Adjusting the share of Mg replaced by Cd to obtain the required density in Mg3ZnO4 (Pmmm)

Using the unnamed code with PBEsol, a series of runs is made to locate the share of Mg replaced by Cd at which the density of Mg3ZnO4 (Pmmm) matches 7.953 g/cm³ to within 0.200 g/cm³. The set of permitted settings is limited to 0, 33.3, 66.7 and 100 %, and any run must use one of these.

Starting at 0 % yields 4.446 g/cm³. The first run was made at one end of the range of settings, and its value came out too low. Only settings on one side of it therefore remain, so 33.3 % was run next, giving 5.772 g/cm³. A straight line through the last two runs reaches the target at about 88 %. The nearest available setting is 100 %, which gives 7.972 g/cm³. That lies within tolerance of the target of 7.953 g/cm³, and the search stops after three runs.